# Screening crystals that contain nickel by density

Using the chgnet package at the CHGNet 0.3.0 level, we looked for a crystal among 9 crystals that contain nickel whose density is 7.7 g/cm³, within 0.1 g/cm³, one calculation at a time.

Each candidate's mean atomic mass, already known, is given below.

\begin{tabular}{lr}
\hline
candidate & mean atomic mass (u) \\
\hline
TiNi (CsCl type) & 53.3 \\
ScNiP (half-Heusler) & 44.9 \\
InNi2AsO6 (R3) & 40.3 \\
NdFeNi4 (P-6m2) & 72.5 \\
Ti2NiIrSi2 (Pmn2\_1) & 67.1 \\
FeNiPt2 (Cmmm) & 126.2 \\
Al2NiPt (P4/mmm) & 76.9 \\
ScNi5 (P6/mmm) & 56.4 \\
MnFe5Co2Ni2 (P4/mmm) & 56.9 \\
\hline
\end{tabular}

For crystals that contain nickel, earlier results show that a higher mean atomic mass mostly goes with a higher density. The choice of candidate follows this.

The search starts with MnFe5Co2Ni2, giving 8.4 g/cm³. That is too high, so next is a crystal with a lower mean atomic mass: TiNi, at 53.3 u. It gives 6.5 g/cm³. That is too low, so next is a crystal with a higher mean atomic mass: ScNi5, at 56.4 u. It gives 7.3 g/cm³. No crystal was found. On the evidence gathered and the rule steering the search, the mean atomic mass ought to lie between 56.4 u and 56.9 u, and no untried candidate has a mean atomic mass in that range. The best result was ScNi5's, at 7.3 g/cm³.